Among 12 crystals that contain arsenic, I looked for one with a mean nearest-neighbour distance of 2.389 Å within 0.010 Å, calculating the mean nearest-neighbour distance with PET-OMAD-S in UPET for one candidate at a time.

I list below the mean atomic mass of each candidate, which is known in advance.

```
candidate            mean atomic mass (u)
Ga8SbAs2P5 (R3m)                    61.52
LaRu4As12 (Im-3)                    84.84
Ga6As5P (P3m1)                      68.66
AlGaAsP (R3m)                       50.65
Mg3As2 (P-3m1)                      44.55
Al4SbAsP2 (P-42m)                   45.82
BaPtAs (P2_13)                     135.78
Y3Sc2InAs6 (P3m1)                   76.75
Al2Ga2InAs3P2 (Pm)                  59.49
Ga2InAs2P (I-4m2)                   72.51
Ga2SbAs3 (P3m1)                     81.00
Al2Ga2InAs5 (I-4m2)                 68.28
```

Earlier results for crystals that contain arsenic show that those with a higher mean atomic mass mostly have a larger mean nearest-neighbour distance. I used this trend to guide the choice of candidates.

I started the search with BaPtAs, whose mean nearest-neighbour distance came out as 2.730 Å. With the result too high, I selected Ga2InAs2P, which has a lower mean atomic mass of 72.51 u. It yielded 2.451 Å. A linear estimate from the last two results places the target near a mean atomic mass of 58.45 u. The nearest remaining candidate is Al2Ga2InAs3P2, with 59.49 u, which gave 2.416 Å. A straight line through the last two results puts the target at a mean atomic mass of about 49.45 u. Of the remaining candidates, AlGaAsP comes closest, at 50.65 u, and it gave 2.383 Å. This matches the target of 2.389 Å within the tolerance, so the search ended here after four runs.